Our target is a minimum direct gap of 1.62 eV, with a tolerance of 0.10 eV. The candidates are 12 crystals that contain silver. We compute their minimum direct gaps one by one with HSE06 in VASP 6.6.1. The geometries used here come from an earlier relaxation with r2SCAN. The mean atomic mass of each candidate is already known. It is listed below.

| candidate | mean atomic mass (u) |
|---|---|
| Cs3K2AgSb2 (R-3m) | 103.5 |
| YAgO2 (P6_3/mmc) | 57.2 |
| TaNbAg2O6 (R-3) | 58.6 |
| AlGaAg2O4 (P-3m1) | 47.1 |
| CsAg2Cl3 (Cmcm) | 75.8 |
| BeAg2GeS4 (I-4) | 53.2 |
| In2CuAgTe2Se2 (C2) | 101.8 |
| AlAgO2 (P6_3/mmc) | 41.7 |
| K5AgSe3 (P-62m) | 60.0 |
| ZnCuAgSnS4 (I-4) | 60.5 |
| MgAg2GeSe4 (I-42m) | 78.6 |
| Rb2InAgF6 (Fm-3m) | 50.8 |

For crystals that contain silver, earlier results link the mean atomic mass to the minimum direct gap. A higher mean atomic mass mostly comes with a smaller minimum direct gap. The search follows this trend.

A first calculation for ZnCuAgSnS4 yields a minimum direct gap of 1.14 eV. We are below the target. We therefore move to a lower mean atomic mass. The candidate Rb2InAgF6 has 50.8 u and gives 3.64 eV. The linear estimate gives a mean atomic mass of 58.6 u. The best match left is TaNbAg2O6, at 58.6 u. The calculation gives 2.95 eV. The last result lies above the target. We pick K5AgSe3, since its mean atomic mass of 60.0 u is higher. Its result is 1.97 eV. Step one is to fix the range. By the search rule and the results so far, the mean atomic mass of the wanted crystal lies between 60.0 u and 60.5 u. Step two is to compare the untried candidates with this range. No candidate falls within it. The closest result stays with K5AgSe3, at 1.97 eV.